Calculations with PET-OMAD-S+D3(BJ) in UPET are made, candidate by candidate, to find which of 12 crystals that contain indium reaches a bulk modulus of 170.05 GPa within 5.00 GPa.

Listed below is the formation energy of every candidate, as known from earlier calculations.

| candidate | structure | formation energy (eV/atom) |
|---|---|---|
| In6Sb2As3P | P31m | -0.0710 |
| In4SbAs2P | P-42m | -0.0770 |
| Al5In2As6P | Cm | -0.3014 |
| InPS4 | I-4 | -0.4816 |
| AlGaInN3 | P3m1 | -0.6809 |
| YInN2 | R-3m | -1.0042 |
| Al2Ga3InN6 | Cm | -0.8322 |
| InSb3S6 | R3m | -0.4560 |
| AlGaInAs3 | Cm | -0.2428 |
| Al2GaIn2As5 | R3m | -0.2231 |
| Al5InP6 | Cm | -0.4489 |
| Y2GaInN4 | P-42m | -0.9107 |

Among crystals that contain indium, a higher formation energy has mostly gone with a lower bulk modulus in earlier results. The choice of candidate is guided by this. The bulk modulus of AlGaInAs3, taken first, comes out as 66.14 GPa. As the last value lies below the target, Al2Ga3InN6, with a lower formation energy of -0.8322 eV/atom, follows. It yields 182.25 GPa. The last two results, joined by a straight line, point to a formation energy of about -0.7703 eV/atom. The candidate AlGaInN3, with -0.6809 eV/atom, lies closest and gives 170.48 GPa. The crystal sought is thereby found, and no further candidates are examined.